Finding the biaxial strain in the (001) plane that gives ZrO2 (P4_2/mnm) a chosen volume per atom

The question here is at which biaxial strain in the (001) plane the volume per atom of ZrO2 (P4_2/mnm) reaches 13.77 Å³, within 0.03 Å³. We answer it with PBE calculations in SIESTA 5.4.2. The list of possible settings is short: 0, +1.2, +2.4 and +3.6 %. Nothing outside that list can be run.

At 0 %, our first calculation comes out at 13.10 Å³. The result is too low. It helps to recall that stretching a crystal usually gives it more volume. Following that, we try +1.2 %, which gives 13.32 Å³. A straight line through the two most recent points crosses the target at about +3.7 %. Running at the nearest setting, +3.6 %, gives 13.78 Å³. This result is close enough to the target of 13.77 Å³, which ends the search.